The aim is to find the biaxial strain in the (0001) plane at which ScZnAlO4 (R3m) has a volume per atom of 10.81 Å³, to within 0.02 Å³. The runs use PET-OMat-S in UPET. We can only run the calculations at -3.6, -2.4, -1.2 and 0 %.

Run one is at 0 %. It gives 11.14 Å³. So far the result is too high. We know that stretching a crystal usually gives it more volume, so the next run uses -1.2 %. It gives 10.98 Å³. The linear estimate from the last two runs puts the target near -2.5 %. We run at -2.4 %, the closest setting available, and get 10.82 Å³. This meets the target of 10.81 Å³ within the tolerance. The search is complete.

For reference, here are all the runs from this search, in the order they were carried out:

```
strain (%)	volume per atom (Å³)
0	11.14
-1.2	10.98
-2.4	10.82
```